Which of the crystals of space group Cm has the wanted volume per atom

The question was which of 11 crystals of space group Cm had a volume per atom of 11.7 Å³, within 0.6 Å³. We calculated the volume per atom one candidate at a time, with PET-OMAD-S in UPET.

We already had the mean atomic mass of all candidates. Here it is.

| candidate | mean atomic mass (u) |
|---|---|
| ZrSi2Ge3 | 60.9 |
| Mg5TeSeS3 | 42.4 |
| Mg3ZnSe3S | 50.9 |
| Ga4Sb2AsP | 78.5 |
| Sc3AlGaN5 | 30.2 |
| MgHf2ZnAl8N12 | 34.6 |
| GaIn4As5 | 90.4 |
| Ga8Sb3As5 | 81.1 |
| AlIn2BP4 | 48.9 |
| HfTi2Si3C6 | 35.9 |
| Hg4Te2SeS | 146.1 |

The choice followed earlier results for crystals of space group Cm. In these, the volume per atom was mostly larger where the mean atomic mass was higher.

A first calculation on Ga4Sb2AsP gave a volume per atom of 24.7 Å³. Above the target. A crystal with a lower mean atomic mass was needed. We took Sc3AlGaN5 (30.2 u), which gave 10.3 Å³. A linear estimate placed the target at a mean atomic mass of about 34.9 u. Among the remaining crystals, MgHf2ZnAl8N12 was closest at 34.6 u. It came out at 11.4 Å³. That result lay within the tolerance. This was the crystal looked for, found after three runs.